# Finding a crystal with a set elastic constant C44 among crystals that contain calcium

We searched 9 crystals that contain calcium for one with an elastic constant C44 of 24 GPa (within 2 GPa). Candidates were calculated one after another with PET-MAD-S 1.6 in UPET. Values of volume per atom for all candidates were available from earlier calculations:

| candidate | volume per atom (Å³) |
|---|---|
| CaPb3Se2S2 (P4/mmm) | 27.4 |
| Ba2CaF6 (P-3m1) | 17.7 |
| Ca2Cu2AsP (P-6m2) | 19.1 |
| CaZnCdSb2 (P3m1) | 27.3 |
| CaGa2GeTe (P6_3mc) | 26.2 |
| Ca4AlBi (P4mm) | 33.1 |
| CaIn2O4 (spinel) | 14.2 |
| Ca2MgF6 (P-3m1) | 12.3 |
| CaPdBN (P4/nmm) | 13.4 |

Earlier results had shown that, for crystals that contain calcium, the volume per atom and elastic constant C44 mostly move in opposite directions, a larger volume per atom going with a lower elastic constant C44. This informed the choice.

A first calculation for CaPb3Se2S2 gave 18 GPa. This was too low, so a crystal with a smaller volume per atom came next: CaZnCdSb2, whose volume per atom is 27.3 Å³. It gave 15 GPa. CaZnCdSb2 did not follow the rule of thumb: its result lay further from the target. The volume per atom was not all that mattered, so we kept going. Since the result was too low, we chose CaGa2GeTe, with a smaller volume per atom (26.2 Å³). Its result was 25 GPa. This was the crystal we were looking for, so the search ended after three runs.